### Determination of the strain along [001] under uniaxial stress that yields a prescribed volume per atom in SrC2 (I4/mmm)

The aim is a volume per atom of 19.490 Å³ for SrC2 (I4/mmm), with a tolerance of 0.020 Å³. The required strain along [001] under uniaxial stress is located by a series of PBE calculations in VASP. The settings considered here are restricted to 0, +1, +2 and +3 %.

The first run, at 0 %, yields 19.347 Å³.
It is known that stretching a crystal usually gives it more volume. With the current value too low, the calculation was therefore repeated at +1 %, which yielded 19.483 Å³.
The target is thus reached within the tolerance, and the search was completed after two runs.